The task is to find the strain along [001] under uniaxial stress at which TiO2 (P4_2/mnm) has a band gap of 3.301 eV, within 0.004 eV, using HSE06 in VASP. Relaxation of the structures was done separately, with PBE. Calculations are available only at -2, -1, 0, +1 and +2 %.

At 0 %, the first run gives 3.322 eV.

Too high, but a single run gives no direction. A second run at −2 % gives 3.365 eV.

A straight line through the last two runs reaches the target at about +1.0 %. The nearest available setting, +1 %, gives 3.300 eV.

This meets the target of 3.301 eV within the tolerance after three runs.